## Search for the share of Si replaced by Sn that yields a specified lattice parameter b in Si5Ge3 (Cm)

For Si5Ge3 (Cm), the share of Si replaced by Sn is sought at which a lattice parameter b of 4.438 Å is obtained, with a tolerance of 0.020 Å. All runs were carried out with PBE in the unnamed code. The set of settings for which runs are possible is limited to 0, 40, 60, 80 and 100 %.

The first calculation, at 100 %, gives 4.480 Å. Since the value at the extreme setting used first was too high, the search was continued on the only remaining side, with 60 %. A value of 4.259 Å was obtained.

A setting between 60 % and 100 % is required, since the target lies between their results. At 80 %, 4.361 Å is obtained. Between the neighbouring settings 80 % and 100 %, the calculated values enclose the target of 4.438 Å, yet neither is close enough to it. Of the two, 100 % is closer, giving 4.480 Å. The target is estimated by linear interpolation to be reached near 93 %.